Target: a density of 3.289 g/cm³ for MgF2 (rutile), within 0.010 g/cm³. The setting to vary is the pressure. All runs use PBEsol in Quantum ESPRESSO 7.5. The search is limited to 0, 2, 4 and 6 GPa. Runs cannot be made at any other setting.

First run: at 0 GPa, the value is 3.142 g/cm³. So far the result is too low. Since pressure raises the density, the search moves to 4 GPa. That run gives 3.264 g/cm³.

The target is still ahead in the same direction. The next setting is 6 GPa. It yields 3.319 g/cm³. The target, 3.289 g/cm³, sits between two neighbouring settings. These are 4 GPa and 6 GPa. Each result is outside the tolerance. 4 GPa gives the nearer value, 3.264 g/cm³. Interpolating between them gives roughly 4.9 GPa.